Among 11 crystals of space group P3m1, the one with a volume per atom of 12.030 Å³, within 1.000 Å³, was sought by calculating one candidate after another with PBE in GPAW. Each candidate's mean atomic mass, available before the search, appears in the table below.

\begin{tabular}{lr}
\hline
candidate & mean atomic mass (u) \\
\hline
LiGaSeS & 47 \\
Al3SbAs2 & 59 \\
Rb5Hg3 & 129 \\
Ga3AlAs4 & 67 \\
CdPb2Te2Se & 143 \\
CuAgSnBi & 125 \\
Zn3SnO4 & 47 \\
HfSi3C4 & 39 \\
Ge4SnC3 & 56 \\
Ti3V3Al2C4 & 33 \\
Al2GaBi3 & 125 \\
\hline
\end{tabular}

For crystals of space group P3m1, previous results indicate that the volume per atom is mostly larger when the mean atomic mass is higher, and the search made use of this. Starting with CuAgSnBi, the calculation yields 23.017 Å³. To bring the value down, the search moves to a lower mean atomic mass and takes Ga3AlAs4 (67 u), which gives 23.876 Å³. Contrary to the rule of thumb, Ga3AlAs4 takes the value further from the target, which shows that the mean atomic mass does not decide everything, and the search continues. Being too high, the result leads to Ti3V3Al2C4, a candidate with a lower mean atomic mass of 33 u. Its calculation gives 11.824 Å³. That matches 12.030 Å³ within the tolerance, so this crystal is the one being looked for.